This search concerns Al2Ga3InP6 (P-4m2) and its minimum direct gap. The target is 1.65 eV, with a tolerance of 0.01 eV. The setting to vary is the biaxial strain in the (110) plane, and the runs use rSCAN in GPAW. All structures had already been relaxed with PBEsol. This is a different method from the one used for the values. The only settings that can be computed are -3, -2, -1 and 0 %.

At 0 %, the first run gives 1.75 eV.

With the starting setting at the edge of what is available and its result above the target, the search can only proceed in one direction. It moves to −2 %, where the calculation returns 1.56 eV.

A straight line through the two latest runs suggests about −1.1 %. The run is made at −1 %, the closest available setting. It gives 1.65 eV.

This value is close enough to 1.65 eV. The search ends after three runs.

The table below gives each run in turn. The sequence matches the order of the work.

\begin{tabular}{lr}
\hline
strain (\%) & minimum direct gap (eV) \\
\hline
0 & 1.75 \\
-2 & 1.56 \\
-1 & 1.65 \\
\hline
\end{tabular}